The task is to find the strain along [100] under uniaxial stress that brings the density of states near the Fermi level of NbVO4 (Cmmm) to 0.610 states/eV per atom, within 0.004 states/eV per atom. Calculations with PBEsol in VASP answer it. We restrict the search to -1.2, 0, +1.2 and +2.4 %, since the setup allows runs at these settings only.

The first run, at 0 %, gives 0.564 states/eV per atom.

Since the value is too low and one point gives no direction, we make a second run at −1.2 %. It yields 0.609 states/eV per atom.

This falls within the tolerance, which completes the search in two runs.